**Which biaxial strain in the (0001) plane brings ScZn2Al3O8 (R-3m) to the wanted volume per atom**

I searched for the biaxial strain in the (0001) plane at which the volume per atom of ScZn2Al3O8 (R-3m) is 10.316 Å³, give or take 0.020 Å³, using WC in SIESTA. Only -0.8, 0, +0.8 and +1.6 % are available as settings for these runs.

I started at 0 %, which gave 10.093 Å³.

With the current value too low, and given that stretching a crystal usually gives it more volume, the sensible next step was +1.6 %. It produced 10.322 Å³. This lands close enough to the target of 10.316 Å³, and the search ended after two runs.